# Identifying, among crystals that contain germanium, a crystal with the required bulk modulus

To identify, among 11 crystals that contain germanium, a crystal with a bulk modulus of 58.03 GPa to within 6.00 GPa, PET-MAD-S 1.6 calculations in UPET 0.3.1 are carried out for one candidate after another. The mean nearest-neighbour distance of every candidate is already known from previous calculations. The values are as follows.

| candidate | mean nearest-neighbour distance (Å) |
|---|---|
| HfGe5N8 (Pm) | 1.8449 |
| W3Si5Ge (Imm2) | 2.5893 |
| SiGe7 (P-43m) | 2.4297 |
| HfSi3Ge2N8 (Cc) | 1.7677 |
| SiGe8Sn (Cm) | 2.4557 |
| Ge2TeSe (P4/mmm) | 2.9072 |
| Si7Ge3Sn2 (Cm) | 2.4229 |
| Si5Ge6Sn (Pm) | 2.4140 |
| Ge5Pb (P2_1) | 2.5348 |
| SiGe5N8 (I-4) | 1.8020 |
| WSiGe4O8 (P2/m) | 1.9050 |

In earlier results for crystals that contain germanium, the mean nearest-neighbour distances and bulk moduli have mostly moved in opposite directions, a larger mean nearest-neighbour distance usually meaning a lower bulk modulus. The selection follows this pattern.

Starting with WSiGe4O8, one obtains a bulk modulus of 84.06 GPa.

Being too high, the result points towards a larger mean nearest-neighbour distance. The choice falls on Si5Ge6Sn (2.4140 Å), which gives 73.08 GPa.

The next candidate, Ge5Pb, has a larger mean nearest-neighbour distance, namely 2.5348 Å, since the last result was too high. Its value is 48.13 GPa.

A linear estimate places the target at a mean nearest-neighbour distance of about 2.4869 Å, and the remaining candidate nearest to it is SiGe8Sn, whose mean nearest-neighbour distance is 2.4557 Å. Its result is 60.92 GPa.

This is the crystal that was sought, and the search ends after four runs.